This problem asks for the pressure that brings the volume per atom of Sr2TiSnO6 (Fm-3m) to 13.045 Å³, within 0.050 Å³. Each run is a PBE calculation in GPAW. Only the settings 0, 5, 10 and 15 GPa are available for the runs.

The initial calculation at 15 GPa yields 12.018 Å³. With the value too low, the choice of the next setting follows from physics: pressure lowers the volume per atom. The run at 10 GPa gives 12.306 Å³. A linear estimate from the last two results places the target at about -2.8 GPa. The closest setting available, 0 GPa, gives 13.014 Å³. This result is acceptable within the tolerance, which ends the search.